This entry searches 9 crystals that contain oxygen for one whose median optical transition energy is 6.9 eV to within 0.1 eV. Candidates are calculated one after another with TASK, using VASP 6.6.1. Structural relaxation was done separately, with r2SCAN, prior to the calculations reported here.

Values of the band gap from earlier calculations are available for all candidates and are shown below.

```
candidate  structure  band gap (eV)
La2AlGaO6        R-3            5.6
LaSeO           Cmce            1.2
Mn3TeO6          R-3            1.4
HfSnPb2O6     P4/mmm            3.8
LaSO            Cmce            2.3
Ba2ZrHfO6     P4/mmm            4.5
Ba2HfTiO6     P4/mmm            2.7
W3MoO12         I4mm            1.0
Ba3PdO4       I4/mmm            2.5
```

Earlier results for crystals that contain oxygen point to a tendency for the median optical transition energy to be higher when the band gap is larger, and the search makes use of this. The calculation for Ba2HfTiO6, the first candidate, yields a median optical transition energy of 9.2 eV. The value is too high, which points to a smaller band gap. The next choice, W3MoO12 at 1.0 eV, yields 5.5 eV. The last two results, taken on a straight line, point to a band gap of about 1.6 eV, so Mn3TeO6 is chosen, whose band gap of 1.4 eV is closest among those left. It gives 10.3 eV. A straight line through the last two results puts the target at a band gap of about 1.1 eV. Of the candidates left, LaSeO comes nearest, at 1.2 eV, and gives 6.9 eV. The search ends with LaSeO, whose result of 6.9 eV is within the tolerance. It took four runs.